For MoS2 (P6_3/mmc), which biaxial strain in the (0001) plane gives an effective hole mass of 0.76 mₑ within 0.01 mₑ? Calculations with PBE+D3(BJ) in GPAW 26.7.0 answer this. The calculations cover -3, -2, -1 and 0 %. No other settings are available.

We begin at 0 % and get 0.71 mₑ.

Too low on the first run, which used an end setting. The remaining settings all lie on one side. Next: −1 %. Result: 0.76 mₑ.

The result is close enough to 0.76 mₑ. The search ends here, after two runs.